The aim here is to find the biaxial strain in the (111) plane that gives LaTe (rock salt) a volume per atom of 33.783 Å³, within 0.060 Å³. All runs use PBE, in CP2K. Runs are available only at -4.5, -3, -1.5 and 0 %.

The first setting is 0 %. It gives 34.404 Å³.
The next run uses -3 % and gives 33.934 Å³. This choice follows from the last result, which was too high, and from the fact that stretching a crystal usually gives it more volume.
A linear estimate from the last two runs puts the target near -4.0 %. The closest available setting is -4.5 %, which gives 33.619 Å³.
No setting meets the target of 33.783 Å³. It lies between the results for -4.5 % and -3 %, which are neighbours. Both miss the tolerance. The nearest result is 33.934 Å³, from -3 %. Linear interpolation puts the target at about -3.7 %.

Every run described so far appears in the table below, in the order in which it was done.

<table>
<tr><th>strain (%)</th><th>volume per atom (Å³)</th></tr>
<tr><td>0</td><td>34.404</td></tr>
<tr><td>-3</td><td>33.934</td></tr>
<tr><td>-4.5</td><td>33.619</td></tr>
</table>